# A target maximum zone-centre phonon frequency without LO shift among crystals of space group I-4

Here the target is a maximum zone-centre phonon frequency without LO shift of 816 cm⁻¹, within 20 cm⁻¹. There are 12 crystals of space group I-4 to choose from. We work through them one at a time with MACE-MPA-0+D3(BJ) in MACE 0.3.16.

Below is the mean nearest-neighbour distance for each candidate. These values come from earlier calculations.

| candidate | mean nearest-neighbour distance (Å) |
|---|---|
| SiGe5N8 | 1.81 |
| Al4InSb4P | 2.53 |
| NaLiIn2Se4 | 2.59 |
| Cd2SiGeN4 | 1.90 |
| Al4As2PN | 2.12 |
| MgZrHfPbO6 | 2.15 |
| Zn4SiGeO8 | 1.79 |
| BPO4 | 1.48 |
| NaLaAu4O8 | 2.10 |
| BaZrHfPbO6 | 2.22 |
| LuTaSi2O8 | 1.74 |
| SiGeSn2O8 | 1.79 |

Among crystals of space group I-4, a larger mean nearest-neighbour distance mostly goes with a lower maximum zone-centre phonon frequency without LO shift. We use this to choose the next candidate.

1. First up is BaZrHfPbO6, with a result of 768 cm⁻¹.
2. A smaller mean nearest-neighbour distance should bring the value up. So we try MgZrHfPbO6, at 2.15 Å. The result is 805 cm⁻¹.

So this crystal is the one sought. We stop here.